Here the strain along [11-20] under uniaxial stress is varied until the density of ZrB2 (P6/mmm) comes to 5.92 g/cm³, allowing 0.01 g/cm³ either way. Each run is a PET-OMat-S calculation in UPET. Runs can be set up at 0, +1.2, +2.4 and +3.6 %, but not at any setting other than these.

At 0 % the result is 6.07 g/cm³. Here it helps to recall that stretching a crystal usually lowers its density. The value is currently too high, so the next run uses +2.4 % and gives 5.97 g/cm³. A linear estimate based on the last two runs suggests +3.6 %. The closest setting is +3.6 %, and the calculation there gives 5.92 g/cm³. That counts as a match for the target, and the search is finished after three runs.